## Locating a target maximum zone-centre phonon frequency without LO shift among crystals that contain zirconium

The aim was to find which of 11 crystals that contain zirconium has a maximum zone-centre phonon frequency without LO shift of 196 cm⁻¹ to within 20 cm⁻¹. Candidates were calculated one after another with VASP at the PBEsol level.

The candidates are listed below together with their known mean atomic mass.

| candidate | mean atomic mass (u) |
|---|---|
| Sr2ZrSnO6 (I4/m) | 48.1 |
| ZrNb3C2N2 (P3m1) | 52.7 |
| ZrZnO3 (R3c) | 40.9 |
| Zr2Hf3TiN6 (C2/m) | 70.8 |
| Zr3Ag (Cu3Au type) | 95.4 |
| Zr5SiN8 (F-43m) | 42.6 |
| ZrSi3C4 (R3m) | 27.9 |
| SrZrN2 (R-3m) | 51.7 |
| ZrSi (Cmcm) | 59.7 |
| ZrPtRuSi2 (I-4m2) | 88.7 |
| ZrSi (Cmmm) | 59.7 |

Among crystals that contain zirconium, a higher mean atomic mass has been found in earlier results to go mostly with a lower maximum zone-centre phonon frequency without LO shift, and the selection was guided accordingly.

For ZrPtRuSi2, the first candidate, the maximum zone-centre phonon frequency without LO shift was calculated as 552 cm⁻¹.

This result is too high, so a crystal with a higher mean atomic mass was chosen next: Zr3Ag, whose mean atomic mass is 95.4 u. It gave 198 cm⁻¹.

With 198 cm⁻¹, Zr3Ag satisfies the target of 196 cm⁻¹, and the search was concluded after two runs.